## A screen of crystals of space group P3m1 by refractive index

To find a crystal with a refractive index of 2.2 within 0.1 among 10 crystals of space group P3m1, candidates are calculated one after another with r2SCAN+D3(BJ) in the unnamed code. The table below lists the band gap of every candidate, taken from earlier calculations.

```
candidate  band gap (eV)
PtSnS4             1.175
AlAgSe2            1.528
Si7SnC8            1.194
GeC                2.372
SnSeS              1.239
AlAgO2             1.757
GaAlN2             3.464
InAlN2             1.396
AlAgS2             2.371
YScAlN3            0.698
```

For crystals of space group P3m1, earlier results link a larger band gap with a lower refractive index in most cases, which indicates where to look next. First, Si7SnC8 is calculated, giving a refractive index of 2.6. The value is too high, which points to a larger band gap. The next candidate, AlAgS2 at 2.371 eV, gives 2.6. With the result above the target, the search moves to a larger band gap and takes GaAlN2 (3.464 eV), which gives 2.2. This crystal is the one sought, which ends the search after three runs.